Matching a wanted band gap among crystals of space group P2/c that contain oxygen

We look for a crystal among 9 crystals of space group P2/c that contain oxygen with a band gap of 3.69 eV, to within 0.10 eV. Each run covers one candidate, with r2SCAN+rVV10 in VASP. All calculations use structures relaxed with r2SCAN. The mean atomic mass is available for all candidates:

| candidate | mean atomic mass (u) |
|---|---|
| YTaO4 | 56 |
| AlAgTe2O8 | 43 |
| ScNbO4 | 34 |
| AlAgW2O8 | 53 |
| ScTaO4 | 48 |
| AlAgMo2O8 | 38 |
| LaTaO4 | 64 |
| TaInO4 | 60 |
| NbInO4 | 45 |

In earlier results for crystals of space group P2/c that contain oxygen, the band gap is mostly larger where the mean atomic mass is higher. This is used to pick candidates.

1. Run 1, ScTaO4: 4.64 eV.
2. The result is above the target, so the next candidate has a lower mean atomic mass. AlAgTe2O8, at 43 u, gives 0.00 eV.
3. A linear estimate from the last two results places the target near a mean atomic mass of 47 u. The closest remaining candidate is NbInO4, at 45 u, which gives 3.71 eV.

This is the crystal that was looked for, and the search ends.